Searching among crystals that contain lanthanum for a chosen elastic constant C13

Which of 13 crystals that contain lanthanum has an elastic constant C13 of 100 GPa, to within 4 GPa? To find out, the elastic constant C13 is calculated for one candidate at a time with MACE-MPA-0+D3(BJ) in MACE 0.3.16. The table that follows sets out the mean nearest-neighbour distance for each candidate, taken from earlier calculations.

```
candidate  structure  mean nearest-neighbour distance (Å)
LaAl2GaO6         R3                                 1.96
LaNbSi2O8      I-4m2                                 1.75
LaTaSn2O6        R-3                                 2.13
LaScAl2O6     P4/mmm                                 1.99
La5LuO9         P3m1                                 2.37
LaMg2TaO6        R-3                                 2.05
LaYAl2O6       P-3m1                                 1.95
KLaSn2O6      P4/mmm                                 2.19
LaSc2BiO6         R3                                 2.14
LaGaB2O6          R3                                 1.55
NaLaTe2         R-3m                                 3.21
LaAl2BiO6      P-3m1                                 1.97
LaYAl2O6      P4/mmm                                 2.02
```

Earlier results for crystals that contain lanthanum show that those with a larger mean nearest-neighbour distance mostly have a lower elastic constant C13, which helps to guide the choice.

The first candidate is LaScAl2O6, with an elastic constant C13 of 125 GPa. That is too high, so the next candidate should have a larger mean nearest-neighbour distance: KLaSn2O6, with 2.19 Å. It gives 98 GPa. With 98 GPa, KLaSn2O6 hits the target of 100 GPa, after two runs in total.